Aim of these runs: find the biaxial strain in the (0001) plane at which the maximum zone-centre phonon frequency without LO shift of ZrSe2 (CdI2 type) comes to 231.88 cm⁻¹ within 1.00 cm⁻¹. Method: PET-MAD-S 1.6+D3(BJ), program: UPET. Runs are possible at 0, +1, +2 and +3 % only, so I have to work with those points.

The first setting I try is +1 %. Result: 244.58 cm⁻¹. Too high, and the direction is unknown after one run. Second run at 0 %: 251.23 cm⁻¹.

Drawing a straight line through the last two results, I expect the target near +2.9 %. I run the closest setting, +3 %, and get 231.21 cm⁻¹. That is within the tolerance, so I stop here after three runs.

The table below gives every run in the order it was made.

```json
[
  {"strain (%)": 1, "max. phonon at Γ, no LO shift (cm⁻¹)": 244.58},
  {"strain (%)": 0, "max. phonon at Γ, no LO shift (cm⁻¹)": 251.23},
  {"strain (%)": 3, "max. phonon at Γ, no LO shift (cm⁻¹)": 231.21}
]
```